We look for the biaxial strain in the (001) plane that brings the density of HfTi2IrSi4 (Pm) to 7.759 g/cm³, to within 0.010 g/cm³, with PBE calculations run in VASP 6.6.1. No setting other than -1.2, 0, +1.2 and +2.4 % can be run.

The run at 0 % comes first and returns 7.915 g/cm³. The value so far is too high. Since stretching a crystal usually lowers its density, the next setting is +1.2 %, which gives 7.842 g/cm³. A linear estimate based on the last two runs gives about +2.6 %. The closest setting available is +2.4 %, with 7.761 g/cm³. The result is close enough to 7.759 g/cm³, and the search ends here.